# Thickness of a film with (11-20) faces and the electron affinity of MgZnSe2 (R3m)

We seek the thickness of a film with (11-20) faces at which MgZnSe2 (R3m) has an electron affinity of 3.714 eV, within 0.010 eV. The answer comes from PBEsol+D3(BJ) calculations in VASP. The crystal structures had been relaxed with PBEsol before these calculations. The available settings are 6.1, 8.2, 10.2 and 12.2 Å. No others can be used.

We start at 6.1 Å. The result is 3.554 eV.

The search started from an extreme setting. That run gave a value that was too low. All remaining settings therefore lie on one side. The next choice was 8.2 Å, which gave 3.717 eV. This is within the tolerance, and the search ends.